Finding the biaxial strain in the (0001) plane that gives Si3GeO8 (P3) a chosen in-plane stress

The task here is to find the biaxial strain in the (0001) plane that brings the in-plane stress of Si3GeO8 (P3) to 0.66 GPa, with a tolerance of 0.10 GPa. The answer comes from calculations with PET-OMAD-S using UPET. Calculations are available only at the following settings: -2.4, -1.2, +1.2 and +2.4 %.

A first run at -2.4 % yields -1.60 GPa. The value so far is too low. Since more stretching needs more tensile stress, the next setting should lie on the side this indicates, so we try +1.2 %. It gives 0.71 GPa. The search therefore ends after two runs, since the result is within the tolerance.